Matching a wanted formation energy within crystals of space group Pm that contain phosphorus

This search goes through 15 crystals of space group Pm that contain phosphorus looking for a formation energy of −0.375 eV/atom, within 0.010 eV/atom. We run PBE in Quantum ESPRESSO on one candidate at a time.

Each candidate's mean atomic mass is known in advance, and the list is below.

```json
[
  {"candidate": "Al2Ga3InP6", "mean atomic mass (u)": 47},
  {"candidate": "AlGaIn8As8P2", "mean atomic mass (u)": 84},
  {"candidate": "AlGa3In2P6", "mean atomic mass (u)": 54},
  {"candidate": "In8As3P5", "mean atomic mass (u)": 81},
  {"candidate": "AlGa5As3P3", "mean atomic mass (u)": 58},
  {"candidate": "Al2InBP4", "mean atomic mass (u)": 38},
  {"candidate": "Al5GaAs5P", "mean atomic mass (u)": 51},
  {"candidate": "Al4AsP2N", "mean atomic mass (u)": 32},
  {"candidate": "Ga6Sb3As2P", "mean atomic mass (u)": 80},
  {"candidate": "AlGaSbP", "mean atomic mass (u)": 62},
  {"candidate": "Al5GaAs2P4", "mean atomic mass (u)": 40},
  {"candidate": "Ga3In3SbAs2P3", "mean atomic mass (u)": 77},
  {"candidate": "In10SbAsP8", "mean atomic mass (u)": 80},
  {"candidate": "GaIn5SbAs4P", "mean atomic mass (u)": 91},
  {"candidate": "Ga2In2SbP3", "mean atomic mass (u)": 73}
]
```

For crystals of space group Pm that contain phosphorus, past results suggest that a higher formation energy usually comes with a higher mean atomic mass. We pick candidates with that in mind.

The first candidate is AlGaIn8As8P2, and it gives −0.255 eV/atom. The value is too high, so we went for AlGaSbP, which has a lower mean atomic mass of 62 u. It gives −0.261 eV/atom. To bring the value down to the target, we chose a crystal with a lower mean atomic mass, namely Al2Ga3InP6 at 47 u. The result is −0.455 eV/atom. The straight line through the last two results reaches the target at a mean atomic mass of about 53 u, so AlGa3In2P6, with 54 u, is next. It comes out at −0.376 eV/atom. So this is the crystal we were looking for, and the search ends after four runs.